Which pressure brings the band gap of Y3CF5 (P-62m) to 1.12 eV within 0.02 eV? RPBE runs in Quantum ESPRESSO 7.5 decide it. The input structures are r2SCAN relaxed structures. Settings other than 0, 2, 4 and 6 GPa cannot be run.

Start at 0 GPa, giving 1.31 eV. With the first run at an end of the range and its value too high, only one direction is left. Running 4 GPa gives 1.11 eV. This lies within tolerance. No further runs are needed.